This entry records the search for the pressure at which the density of SnTeSe (P6_3mc) reaches 6.705 g/cm³, within 0.010 g/cm³. Each run is a PBE+D3(BJ) calculation performed in VASP 6.6.1. Calculations are available only at the following settings: 0, 0.5, 1 and 1.5 GPa.

Starting at 0 GPa, the value obtained is 6.579 g/cm³.

So far the result is too low. It is known that pressure raises the density. The search therefore moves to 1 GPa, which yields 6.708 g/cm³.

This lies within the tolerance around the target of 6.705 g/cm³, and the search ends after two runs.

If the runs are interpolated, a value of precisely 6.705 g/cm³ corresponds to a setting of approximately 0.977 GPa.